For SiSn (P6_3mc), I searched for the pressure that brings the mean nearest-neighbour distance to 2.585 Å ± 0.004 Å. All runs used GFN1-xTB in tblite 0.8.0. I can only run calculations at the following settings: 0, 2, 4, 6 and 8 GPa.

I started at 0 GPa and obtained 2.613 Å. The value so far is too high. Since pressure usually brings the atoms closer together, I moved to 2 GPa, which gave 2.583 Å. The result lies within the tolerance of the target, so no further runs are needed.